For ScVSi2 (Pmc2_1), where does the volume per atom hit 15.07 Å³, to within 0.01 Å³, as we vary the strain along [001] under uniaxial stress? We find out with PBEsol in VASP. What we have to work with is a fixed set of settings, namely 0, +1.5, +3 and +4.5 %.

Our opening run at 0 % yields 14.98 Å³. What we have so far is too low. Physics helps here: stretching a crystal usually gives it more volume. Following that, the next setting is +3 %, and it gives 15.17 Å³.

Drawing a straight line through the last two points puts the target near +1.4 %, so we go to +1.5 %, the closest available setting, and get 15.07 Å³. That is within the tolerance of the target, so the search stops here.